This search looks for the biaxial strain in the (001) plane that brings the density of ZrNb2Pb3O9 (Cmmm) to 7.88 g/cm³ within 0.01 g/cm³. All runs use PET-OMat-S in UPET. At present, the calculations can be carried out at 0, +0.8, +1.6 and +2.4 % only.

Starting at +0.8 %, the calculation gives 8.06 g/cm³. The value so far is too high. Because stretching a crystal usually lowers its density, the next run uses +1.6 %, which gives 7.97 g/cm³.

Following a linear estimate from the last two results, the target lies near +2.40 %, so the next run is at +2.4 %. It gives 7.88 g/cm³. Being within the tolerance, this result concludes the search.